### Adjusting strain along [001] under uniaxial stress to reach a target minimum direct gap for SiGe3O8 (C2/m)

At which strain along [001] under uniaxial stress does the minimum direct gap of SiGe3O8 (C2/m) come to 2.197 eV within 0.006 eV? This was determined from a series of PBEsol calculations performed with GPAW 26.7.0 with local orbitals. Structural relaxation had been carried out with r2SCAN before the present calculations. Runs are available at -2.4, -1.6, -0.8 and 0 % and at no other settings.

At 0 %, the calculated value is 2.128 eV. Since the first run was made at an extreme setting and the value obtained was too low, the remaining settings all lie on one side. Of these, -0.8 % is the next, and it gives 2.154 eV. The last two values, joined by a straight line, point to about -2.12 %. Since -2.4 % is the closest available setting, it was used next and gives 2.247 eV. From the last two runs, a linear estimate puts the target at approximately -1.54 %. At -1.6 %, the closest available setting, the value is 2.196 eV. As this falls within the tolerance, the search stops, having taken four runs in total.